At which share of In replaced by Al does YSc2In2N5 (C2/m) have a formation energy of -1.391 eV/atom, within 0.020 eV/atom? We answer this question with SevenNet-0 calculations in SevenNet. Our runs are limited to the settings 0, 25, 50, 75 and 100 %.

At 50 %, our first run yields -1.251 eV/atom. Because the result is too high and one run gives no direction, we add a run at 0 %, which yields -1.007 eV/atom. A linear estimate from the last two points puts the target at about 79 %. The closest setting available is 75 %, and it yields -1.381 eV/atom. This meets the target of -1.391 eV/atom within the tolerance, and the search finishes after three runs.